The goal is to find, among 10 crystals of three elements, a crystal with a band gap of 5.342 eV. A deviation of 0.200 eV is accepted. The band gap of each candidate is computed separately with HSE06 in the unnamed code. Before these calculations, all structures had been relaxed with PBEsol.

Each candidate's mean atomic mass is already known. The table below shows these values.

```
candidate         mean atomic mass (u)
GeC3O8 (C2)                         20
Ti2SnO6 (C222)                      34
Pb2SeS (P3m1)                      131
TiGeO4 (Cmmm)                       31
In2NiF4 (I4/mmm)                    52
ScAlN2 (C2/m)                       25
CrNi10W (Cm)                        69
MgZn3S4 (P3m1)                      44
ZrWN2 (P-3m1)                       76
MnZnO3 (R32)                        34
```

Among crystals of three elements, a higher mean atomic mass mostly goes with a smaller band gap. The search uses this rule to choose the next candidate. First, GeC3O8 is calculated. The result is 6.314 eV. The target is lower than this result. A candidate with a higher mean atomic mass is therefore chosen. Ti2SnO6, at 34 u, gives 5.229 eV. This crystal fulfils the target of 5.342 eV. The search is complete.